Calculations at the PBE level in GPAW were used to locate the pressure at which GaCuAsCl (I2_12_12_1) attains a band gap of 0.632 eV, to within 0.020 eV. Runs can be carried out only at 0, 2, 4 and 8 GPa, with no intermediate settings.

The search starts at 0 GPa with a result of 0.221 eV. With the first run placed at one end of the range of settings and its result too low, all remaining candidates lie on a single side. Among them, 4 GPa comes next, and it gives 0.449 eV. A straight line through the last two runs reaches the target at about 7.2 GPa. The nearest available setting is 8 GPa, which gives 0.625 eV. The target is met at 8 GPa, where we obtain 0.625 eV, after a total of three runs.